Among 15 crystals of three elements, a crystal with a Young's modulus of 217.13 GPa, to within 10.00 GPa, was sought. Candidates were calculated one after another with PET-OMat-S, using UPET. Previously calculated values of the volume per atom for the candidates were as follows.

| candidate | structure | volume per atom (Å³) |
|---|---|---|
| RuWN2 | P6_3/mmc | 10.20 |
| Ca2CuGe | Amm2 | 24.96 |
| Ti2PdSi2 | P4/mbm | 14.89 |
| TaNbO4 | Cmmm | 12.17 |
| ScZr2N3 | Immm | 11.91 |
| Si3GeSn2 | P3m1 | 25.92 |
| Nb6AlIn | Pm-3 | 18.34 |
| Na3SbSe4 | I-43m | 27.01 |
| In4As3P | P3m1 | 28.85 |
| Zn3CdSe4 | P-4m2 | 25.09 |
| Ge5SnN8 | R-3m | 10.81 |
| NiPtRh2 | P3m1 | 13.86 |
| LiIn2Pd | Heusler | 18.15 |
| Al4Co3Ni | R3 | 12.16 |
| Sc4In3N7 | Cm | 12.18 |

Among crystals of three elements, a larger volume per atom had been found mostly to go with a lower Young's modulus in earlier results. The search made use of this trend.

The first calculation, for Nb6AlIn, yielded 53.98 GPa. To raise the result, a candidate with a smaller volume per atom was selected, namely RuWN2 (10.20 Å³). It gave 218.49 GPa. With this result the search was complete, as the crystal met the target.